The goal is an effective electron mass of 0.138 mₑ, to within 0.006 mₑ, among 9 crystals that contain nitrogen. Candidates are calculated one after another with BLYP in Quantum ESPRESSO 7.5. Before the property calculations, each structure was relaxed with PBEsol.

Table: minimum direct gap of each candidate, from earlier calculations.

```
candidate   structure  minimum direct gap (eV)
Al2Ga3InN6       P3m1                     1.15
ScGa2In3N6         Cm                     0.92
Si3Ge3N8           R3                     3.23
ScInN2           R-3m                     2.60
ScAl2In3N6         Cm                     1.48
Al2GaInN4        P3m1                     1.38
Y3Al2InN6        P3m1                     1.52
Sc3Al2InN6       P3m1                     2.18
ScIn3B2N6          Cm                     0.61
```

The minimum direct gap serves as a guide here, since earlier results for crystals that contain nitrogen show that a larger minimum direct gap mostly comes with a larger effective electron mass. The first candidate is ScAl2In3N6, with an effective electron mass of 0.218 mₑ. Since that is too high, Al2Ga3InN6, with a smaller minimum direct gap of 1.15 eV, is next. Result: 0.219 mₑ. Al2Ga3InN6 gives a result further from the target than its minimum direct gap would suggest. The minimum direct gap is not all that counts, and the search goes on. Since that is too high, ScGa2In3N6, with a smaller minimum direct gap of 0.92 eV, is next. Result: 0.138 mₑ. This crystal is the one sought, and the search ends here.